At which pressure does the band gap of LiCoSeO (R3m) come to 1.220 eV, to within 0.005 eV? This question is addressed through PBE+U calculations carried out in SIESTA. Runs are possible at 0, 1.5, 3, 4.5 and 6 GPa and at no other settings.

The initial run was made at 0 GPa and produced 1.256 eV.

The first run used the setting at one end of the range, and its value came out too high. That leaves only the settings on one side, so 1.5 GPa is tried next. It gives 1.221 eV.

This value agrees with the target of 1.220 eV within the tolerance, and the search ends here.